A maximum zone-centre phonon frequency without LO shift of 622.18 cm⁻¹, within 30.00 cm⁻¹, is wanted from one of 12 crystals that contain potassium. Calculations with PBEsol in the unnamed plane-wave code test the candidates one after another. The table below shows the volume per atom of each candidate, as found in earlier calculations.

```
candidate          volume per atom (Å³)
KIn2Cl3 (Immm)                     30.8
KLuMgH6 (P3m1)                     10.0
KSrHf2O6 (P4/mmm)                  14.0
K2TiF6 (P-3m1)                     14.6
CsKNb2O6 (R3m)                     13.8
KNa2Cl3 (Immm)                     24.9
K2GaInS4 (I-4)                     26.5
K2ZnCdSb2 (P-6m2)                  32.3
K2ZrRuO6 (Fm-3m)                   12.6
KTi2PC (P4mm)                      21.5
KLaHfO4 (P4/nmm)                   15.5
KTaO2 (P6_3/mmc)                   12.4
```

A guide for crystals that contain potassium: when the volume per atom is larger, the maximum zone-centre phonon frequency without LO shift is mostly lower. Earlier results show this.

The first calculation, for KLuMgH6, gives a maximum zone-centre phonon frequency without LO shift of 1378.67 cm⁻¹. That is too high. So we take a crystal with a larger volume per atom: K2GaInS4, at 26.5 Å³. It gives 357.16 cm⁻¹. The last two results, joined by a straight line, point to a volume per atom of about 22.2 Å³. Nearest among the remaining crystals is KTi2PC, with 21.5 Å³. Its result is 592.89 cm⁻¹. This is the crystal we looked for.